## Selecting, from films that contain tin, a crystal of given electron affinity

Which of 12 films that contain tin has an electron affinity of 4.70 eV, within a tolerance of 0.05 eV? To answer this, the electron affinity of individual candidates is calculated in turn with PBE in GPAW.

The following table lists the mean nearest-neighbour distance of the candidates, taken from earlier calculations.

```json
[
  {"candidate": "SnPb2TeS2(11-20)", "crystal structure": "P3m1", "film": "6.5 Å", "mean nearest-neighbour distance (Å)": 2.7103},
  {"candidate": "SnS(010)", "crystal structure": "Pnma", "film": "10.1 Å", "mean nearest-neighbour distance (Å)": 2.5582},
  {"candidate": "PtSnSe(001)", "crystal structure": "P2_13", "film": "9.5 Å", "mean nearest-neighbour distance (Å)": 2.5230},
  {"candidate": "Sn2SeS(11-20)", "crystal structure": "R-3m", "film": "8.4 Å", "mean nearest-neighbour distance (Å)": 2.6944},
  {"candidate": "SnS2(001)", "crystal structure": "Fd-3m", "film": "13.2 Å", "mean nearest-neighbour distance (Å)": 2.5561},
  {"candidate": "HfSnO4(010)", "crystal structure": "Cmmm", "film": "10.3 Å", "mean nearest-neighbour distance (Å)": 2.0397},
  {"candidate": "ScSnSe2I(100)", "crystal structure": "I-4m2", "film": "6.8 Å", "mean nearest-neighbour distance (Å)": 2.7033},
  {"candidate": "Ge2SnTe3(010)", "crystal structure": "Cm", "film": "6.5 Å", "mean nearest-neighbour distance (Å)": 2.7667},
  {"candidate": "Zr3Sn2O10(100)", "crystal structure": "–", "film": "9 Å, Sn at the surface", "mean nearest-neighbour distance (Å)": 2.0818},
  {"candidate": "Ge4SnTe4S(010)", "crystal structure": "Cm", "film": "8.4 Å", "mean nearest-neighbour distance (Å)": 2.7122},
  {"candidate": "MgSnAs2(11-20)", "crystal structure": "R3m", "film": "6.5 Å", "mean nearest-neighbour distance (Å)": 2.5797},
  {"candidate": "Si6SnC(11-20)", "crystal structure": "R3m", "film": "3.8 Å", "mean nearest-neighbour distance (Å)": 2.1349}
]
```

Earlier results for films that contain tin show that those with a larger mean nearest-neighbour distance mostly have a smaller electron affinity. This tendency guides the choice of candidates here. As the first candidate, SnS(010) is calculated, yielding an electron affinity of 4.18 eV. Since the result falls short of the target, the next candidate is chosen with a smaller mean nearest-neighbour distance. This is Zr3Sn2O10(100), with a mean nearest-neighbour distance of 2.0818 Å, and its calculation yields 5.11 eV. The result is above the target, which points to a crystal with a larger mean nearest-neighbour distance. For Si6SnC(11-20), with a mean nearest-neighbour distance of 2.1349 Å, the value obtained is 4.49 eV. The guiding rule, applied to the results gathered so far, confines the mean nearest-neighbour distance of the wanted crystal to the range from 2.0818 Å to 2.1349 Å. No candidate that remains untried lies in that range, and the search accordingly concludes after three runs. Of the crystals examined, Si6SnC(11-20) came closest, with 4.49 eV.